**Finding the pressure that gives FePt (P4/mmm) a target Fermi velocity**

We look for the pressure at which FePt (P4/mmm) has a Fermi velocity of 5.27 ×10⁵ m/s, within 0.01 ×10⁵ m/s, using PBE calculations in VASP 6.6.1. Calculations are available only at the following settings: 0, 5, 10 and 20 GPa.

The search begins at 0 GPa, with a result of 5.02 ×10⁵ m/s. The opening run took the outermost setting and fell short of the target. This leaves a single direction open. Moving to 10 GPa gives 5.23 ×10⁵ m/s.

The last step did not go far enough. At 20 GPa the result is 5.27 ×10⁵ m/s. With this value inside the tolerance, no further runs are needed.